Matching a formation energy within crystals of space group I-4m2

Target: a formation energy of -0.68 eV/atom ± 0.03 eV/atom, among 15 crystals of space group I-4m2. Each formation energy is calculated individually with r2SCAN in GPAW 26.7.0. Known values of mean nearest-neighbour distance from earlier calculations are collected here for all candidates.

| candidate | mean nearest-neighbour distance (Å) |
|---|---|
| AlGa2As2P | 2.4206 |
| TlAgSe2 | 2.7469 |
| MgGaIn2 | 3.1190 |
| GaIn2SbAs2 | 2.6074 |
| GeBi2Te4 | 3.0390 |
| Al2AgAsSe2 | 2.4692 |
| AlIn2As2N | 2.3447 |
| HfTiS4 | 2.4394 |
| Hg3Te2Se | 2.7748 |
| Ga2CuSbS2 | 2.3905 |
| GeBi2S4 | 2.7429 |
| Al2InSbP2 | 2.4789 |
| GeBi2Se4 | 2.8507 |
| TiMoN | 2.0881 |
| GeBi2Te2Se2 | 2.9182 |

In earlier results for crystals of space group I-4m2, the formation energy is mostly higher where the mean nearest-neighbour distance is larger. The search relies on this within these crystals.

For HfTiS4, the first candidate, the calculated formation energy is -1.52 eV/atom.

That is too low, so a crystal with a larger mean nearest-neighbour distance comes next: MgGaIn2, with a mean nearest-neighbour distance of 3.1190 Å. It gives -0.03 eV/atom.

Joining the last two results by a straight line gives a mean nearest-neighbour distance of about 2.8225 Å. GeBi2Se4, with 2.8507 Å, is nearest among those left and yields -0.23 eV/atom.

Too high. The next candidate, Al2InSbP2, has a smaller mean nearest-neighbour distance of 2.4789 Å and gives -0.43 eV/atom.

Above the target, so the search turns to a smaller mean nearest-neighbour distance. Al2AgAsSe2, at 2.4692 Å, yields -0.68 eV/atom.

This crystal matches the target of -0.68 eV/atom, and the search ends after five runs.